Target: density of states near the Fermi level of 0.28 states/eV per atom, tolerance 0.02 states/eV per atom. Candidates: 8 crystals of space group P-6m2. Method: LDA (VWN). Program: FLEUR. Calculations are made one candidate at a time. Atomic positions and cell parameters were taken from a preceding r2SCAN+D3(BJ) relaxation.

The mean atomic mass of each candidate is already known and is listed below.

```
candidate	mean atomic mass (u)
ScTaP2Cl2	59.8
YNbTe2Se2	99.2
ZnSiN2	30.4
TaBiP2Cl2	87.1
NbTlTe2Se2	118.4
SiSnN2	43.7
ReWSe2S2	98.7
ReMoSe2S2	84.0
```

Earlier results for crystals of space group P-6m2 show that those with a higher mean atomic mass mostly have a higher density of states near the Fermi level. This guides the choice of candidates.

Candidate 1: ReWSe2S2. Calculated density of states near the Fermi level: 0.43 states/eV per atom. Since the value exceeds the target, the search moves to a lower mean atomic mass. ReMoSe2S2, at 84.0 u, gives 0.46 states/eV per atom. ReMoSe2S2 moves the result in the wrong direction. The rule based on mean atomic mass does not hold in this case, and the search is continued. Since the value exceeds the target, the search moves to a lower mean atomic mass. ScTaP2Cl2, at 59.8 u, gives 0.60 states/eV per atom. The outcome for ScTaP2Cl2 does not follow the rule of thumb, so mean atomic mass cannot be the only relevant quantity. The search continues with the remaining candidates. To lower the result, ZnSiN2 is chosen, whose mean atomic mass is lower (30.4 u). Its value is 0.27 states/eV per atom. This crystal is the one sought, and the search ends.